Screening crystals that contain platinum for a target density

Which of 13 crystals that contain platinum has a density of 13.6 g/cm³, within 0.2 g/cm³? The candidates are calculated one by one with r2SCAN in the unnamed code.

The table below lists the candidates together with their mean atomic masses, which are already known.

| candidate | mean atomic mass (u) |
|---|---|
| ZnPt3O4 (Pm-3n) | 89.33 |
| NiPtIr2Si4 (Pm) | 93.82 |
| Ni2PdPtSi4 (Pm) | 66.40 |
| PtRhPb4 (I422) | 187.80 |
| NiCu6Pt (Fm-3m) | 79.38 |
| YPt2 (cubic Laves) | 159.69 |
| TiCuPtW (P4mm) | 122.58 |
| PtAs2 (Pa-3) | 114.97 |
| NiPt3Si4Ge4 (P4/mmm) | 87.23 |
| Al3CoNiPt (P4mm) | 65.61 |
| Ti2VPt (Heusler) | 85.44 |
| Ni3PtSi8 (Cmmm) | 49.65 |
| PtBi2 (P31m) | 204.35 |

For crystals that contain platinum, earlier results indicate that the density is mostly higher where the mean atomic mass is higher. The choice of the next candidate follows this.

1. The first candidate is PtAs2, whose density comes out as 10.6 g/cm³.
2. With the value too low, YPt2 is chosen next for its higher mean atomic mass of 159.69 u. Its result is 14.2 g/cm³.
3. Since the value is too high, a candidate with a lower mean atomic mass follows, namely TiCuPtW with 122.58 u. The calculation gives 13.8 g/cm³.

The result matches the target of 13.6 g/cm³, so this is the crystal that was looked for.